# Finding the share of Ga replaced by Al that gives BeGa2O4 (P2_1/m) a chosen longitudinal speed of sound

The question is at which share of Ga replaced by Al the longitudinal speed of sound of BeGa2O4 (P2_1/m) reaches 9.3 km/s, within 0.1 km/s. Calculations with MACE-MPA-0 in MACE are used to answer it. No settings other than 25, 50, 75 and 100 % can be run.

At 25 %, the first calculation gives 7.4 km/s. The first run used an extreme setting, and its value was too low. Only settings on one side therefore remain. The next run uses 50 %. It gives 7.9 km/s. The direction was correct, but the step was too short. The search continues at 75 %, which yields 8.6 km/s. Since the last step fell short, the setting is pushed further to 100 %. The result is 9.3 km/s. This lies within the tolerance of the target, and the search ends.

The complete sequence of runs is given in the table that follows.

| share replaced (%) | longitudinal speed of sound (km/s) |
|---|---|
| 25 | 7.4 |
| 50 | 7.9 |
| 75 | 8.6 |
| 100 | 9.3 |